To identify, among 15 crystals of space group Imm2, a crystal with an effective hole mass of 1.358 mₑ to within 0.050 mₑ, r2SCAN calculations in VASP 6.6.1 are carried out for one candidate after another. The table below lists the band gap of each candidate, taken from calculations carried out previously.

```
candidate	band gap (eV)
Mn2PbTe2Se	0.62
Al4Ag3AuO8	1.16
AlIn2As3	0.81
Cd5Hg2Te6Se	0.54
MgZn3CdSe5	1.77
Zn3TeSeS	1.61
Al2GaAs3	1.79
Cd4HgSe5	0.62
Al3Ga2Sb4As	0.86
Al2GaP3	1.92
Al3Sb2As	1.33
Zr2SiSnO8	3.10
MgZn2Se3	2.30
Al2GaSb3	1.05
Lu2Sc2Ga2InN7	1.45
```

Which candidate to try is decided with reference to crystals of space group Imm2, for which earlier work shows that a larger band gap is mostly accompanied by a larger effective hole mass. For Al2GaAs3, the first crystal calculated, the effective hole mass is 0.222 mₑ. Being too low, the result points towards a larger band gap. The choice falls on Zr2SiSnO8 (3.10 eV), which gives 1.726 mₑ. As the result exceeds the target, the next candidate should have a smaller band gap. MgZn2Se3, with 2.30 eV, yields 0.367 mₑ. With three runs completed, the search has to be left unresolved. Its guiding rule and the results to date would place the band gap of the wanted crystal between 2.30 eV and 3.10 eV, a window that none of the candidates not yet tried occupies. The nearest approach was Zr2SiSnO8's 1.726 mₑ.